Shear strain between [001] and [010] as a means of setting the mean nearest-neighbour distance of Ga3In5 (Pmmm)

The aim is to identify the shear strain between [001] and [010] for which Ga3In5 (Pmmm) exhibits a mean nearest-neighbour distance of 3.0762 Å within 0.0050 Å. The calculations employ PBEsol as implemented in VASP 6.6.1. Calculations could be carried out only at 0, +2.25, +4.5 and +6.75 %.

At 0 %, the first result is 3.1134 Å. A result that is too high at the outermost setting leaves only one direction open. The subsequent run therefore used +4.5 %, for which the value was 3.0609 Å.

A linear estimate based on the last two runs places the target near +3.2 %. The closest available setting is +2.25 %, which yields 3.0869 Å. The target of 3.0762 Å lies between the results for +2.25 % and +4.5 %, which are neighbouring settings, but neither result falls within the tolerance. The closer of the two is +2.25 %, at 3.0869 Å. Linear interpolation between them reaches the target at approximately +3.2 %.